## Searching among indium-doped crystals that contain fluorine for a given maximum gap near the Fermi level

Among 9 indium-doped crystals that contain fluorine, which reaches a maximum gap near the Fermi level of 3.8 eV to within 0.1 eV? GPAW 26.7.0 calculations with PBEsol, one candidate at a time, will tell. Earlier calculations give the following distances to the site's neighbours for the candidates.

| candidate | crystal structure | defect | mean distance to neighbours (Å) |
|---|---|---|---|
| SrCaF4 | R-3m | In-doped, −1.5% biaxial strain in the (0001) plane, cell of 24 atoms | 2.417 |
| YF3 | ReO3 type | In-doped, cell of 32 atoms | 2.102 |
| KGaF4 | I-4m2 | In-doped, cell of 30 atoms | 1.999 |
| SnF2 | P4_12_12 | In-doped, cell of 24 atoms | 2.191 |
| PbF2 | Pnma | In-doped, cell of 24 atoms | 2.418 |
| Cs2AgBiF6 | Fm-3m | In-doped, cell of 40 atoms | 2.549 |
| Cd2HgF6 | P-3m1 | In-doped, cell of 36 atoms | 2.216 |
| Mg3CdF8 | Cmcm | In-doped, cell of 24 atoms | 2.187 |
| CdSnF6 | R-3 | In-doped, cell of 32 atoms | 2.135 |

Earlier results for indium-doped crystals that contain fluorine show that those with a larger distance to the site's neighbours mostly have a smaller maximum gap near the Fermi level. This guides the choice of candidates.

The calculation for In-doped Cs2AgBiF6, the first candidate, yields 1.8 eV.

Since that is too low, In-doped SrCaF4, with a smaller distance to the site's neighbours of 2.417 Å, is next. Result: 3.9 eV.

That is the crystal sought. Search complete after two runs.